The mean nearest-neighbour distance of 12 crystals of space group Imm2 that contain selenium is calculated one by one with r2SCAN+D3(BJ) in VASP until one comes to 2.59 Å within 0.01 Å. The mean atomic mass is already known for each candidate:

| candidate | mean atomic mass (u) |
|---|---|
| W3SnSe8 | 108.50 |
| Ta3MoSe8 | 105.88 |
| VW3Se8 | 102.85 |
| Ta3NbSe8 | 105.63 |
| NbW3Se8 | 106.35 |
| AgSe2N | 69.95 |
| WMo3Se8 | 91.95 |
| Mo2SeS3 | 61.18 |
| Mo2Se3S | 76.81 |
| TaNb3Se8 | 90.95 |
| TaW3Se8 | 113.69 |
| W2SeS3 | 90.47 |

Among crystals of space group Imm2 that contain selenium, a higher mean atomic mass has mostly gone with a larger mean nearest-neighbour distance in earlier results. The choice of the next candidate relies on this, within crystals of space group Imm2 that contain selenium only. W2SeS3 comes first and gives 2.42 Å. The next candidate, Ta3NbSe8, has a higher mean atomic mass of 105.63 u and gives 2.59 Å. This matches the target of 2.59 Å within the tolerance, so the crystal is the one looked for.